# Search among films with (11-20) faces for a target surface energy

The question addressed was which of 8 films with (11-20) faces would have a surface energy of 1.49 J/m² with a tolerance of 0.07 J/m². Calculations with PBEsol in Quantum ESPRESSO were performed on one candidate at a time. Previously calculated values of the mean nearest-neighbour distance for the candidates were as follows.

| candidate | crystal structure | film | mean nearest-neighbour distance (Å) |
|---|---|---|---|
| Y2ScAlO6(11-20) | R-3 | 8.2 Å | 1.97 |
| MgZnO2(11-20) | R-3m | 4.5 Å | 2.01 |
| Hf2AgN3(11-20) | R-3m | 6.5 Å | 2.02 |
| ZrMoP2(11-20) | P-6m2 | 8.2 Å | 2.44 |
| Al2NiAg(11-20) | R-3m | 7.0 Å | 2.49 |
| CdNiHg2Pb2(11-20) | R-3m | 7.0 Å | 2.68 |
| BaCaS2(11-20) | R-3m | 4.2 Å | 2.71 |
| MoB2(11-20) | R-3m | 4.5 Å | 1.89 |

Among films with (11-20) faces, a larger mean nearest-neighbour distance had been found mostly to go with a lower surface energy in earlier results. The search made use of this trend.

The first calculation, for Hf2AgN3(11-20), yielded 1.79 J/m². To lower the result, a candidate with a larger mean nearest-neighbour distance was selected, namely ZrMoP2(11-20) (2.44 Å). It gave 2.31 J/m². The result for ZrMoP2(11-20) moved away from the target, contrary to the rule of thumb, which showed that the mean nearest-neighbour distance was not the only factor. Being too high, the result led to the choice of CdNiHg2Pb2(11-20), a crystal with a larger mean nearest-neighbour distance of 2.68 Å, which yielded 0.54 J/m². A straight line through the last two results put the target at a mean nearest-neighbour distance of about 2.55 Å. Of the candidates left, Al2NiAg(11-20) came nearest, at 2.49 Å, and it gave 1.45 J/m². The value agreed with the target of 1.49 J/m², so this crystal was taken as the one sought.